# Finding the share of Ge replaced by Si that gives Ge3N4 (Fd-3m) a chosen mean nearest-neighbour distance

The question here is which share of Ge replaced by Si brings the mean nearest-neighbour distance of Ge3N4 (Fd-3m) to 1.805 Å, with a tolerance of 0.004 Å. The runs were done with PBEsol in VASP. Only the settings 0, 33.3, 50, 83.3 and 100 % are available for runs.

At 0 %, the first result is 1.924 Å. Since the first run already used a setting at the edge of the range and gave too high a value, only one direction is left. The run with 50 % gives 1.837 Å. A straight line through the last two runs reaches the target at about 68 %. The nearest available setting is 83.3 %, which gives 1.817 Å. The last step went the right way but not far enough, so we go further, to 100 %. It gives 1.807 Å. That is within the tolerance, which ends the search after four runs.

The table below lists every run described above, in the order in which it was made.

```
share replaced (%)  mean nearest-neighbour distance (Å)
0                                                 1.924
50                                                1.837
83.3                                              1.817
100                                               1.807
```